For K2S3 (Cmc2_1), the question was at which share of S replaced by Se its density would equal 2.132 g/cm³, within 0.050 g/cm³. It was answered with PET-MAD-S 1.6 calculations run in UPET. Only 0, 33.3, 50 and 83.3 % were available as settings for the runs.

The first run, at 50 %, gave 2.739 g/cm³. The value was above the target. With only one run the direction was unknown, so a second run followed at 83.3 %, giving 3.145 g/cm³. A linear estimate from the last two runs put the target at about 0 %, so the next run was at 0 %, the closest setting available. It gave 2.125 g/cm³. Since this lay within the tolerance, the search was complete.

The following table records every run described above, in order of execution.

```json
[
  {"share replaced (%)": 50, "density (g/cm³)": 2.739},
  {"share replaced (%)": 83.3, "density (g/cm³)": 3.145},
  {"share replaced (%)": 0, "density (g/cm³)": 2.125}
]
```